Sought is the one among 12 crystals that contain cadmium whose minimum optical phonon frequency equals 28.83 cm⁻¹ within 1.00 cm⁻¹. Each candidate is calculated in turn with PET-OMAD-S using UPET.

Earlier calculations give the following values of bulk modulus for the candidates.

| candidate | structure | bulk modulus (GPa) |
|---|---|---|
| CdAg2GeSe4 | I-42m | 54 |
| CdAgIrSn | P2_1 | 121 |
| Zn3CdTeS3 | P3m1 | 62 |
| Zn3CdS4 | Cm | 71 |
| ZnCd3S4 | P-4m2 | 64 |
| Cd4TeSe3 | P-43m | 48 |
| BeCd2Se3 | I-4m2 | 58 |
| CdAu3 | Cu3Au type | 131 |
| Mg2CdHgTe4 | P3m1 | 38 |
| Mg3Cd3Se5S | P3m1 | 50 |
| Zn3Cd2TeS4 | R3m | 60 |
| Cd8TeSe7 | C2/m | 63 |

Among crystals that contain cadmium, a higher bulk modulus has mostly gone with a higher minimum optical phonon frequency in earlier results, and the search uses this as a guide.

A first calculation, for CdAu3, yields a minimum optical phonon frequency of 71.08 cm⁻¹. Since the result is too high, the next candidate has a lower bulk modulus. Mg3Cd3Se5S, with 50 GPa, gives 22.38 cm⁻¹. For Zn3CdTeS3, chosen for its higher bulk modulus of 62 GPa after a result that was too low, the calculation gives 33.97 cm⁻¹. From a linear estimate through the last two results, the target lies near a bulk modulus of 57 GPa. The closest remaining candidate is BeCd2Se3, at 58 GPa, which gives 39.28 cm⁻¹. Against the rule of thumb, BeCd2Se3 moved the result away from the target. Clearly the bulk modulus is not the only factor, and the search goes on. With the value above the target, CdAg2GeSe4 is tried next for its lower bulk modulus of 54 GPa. The result is 27.84 cm⁻¹. This is the crystal that was looked for, and the search ends here.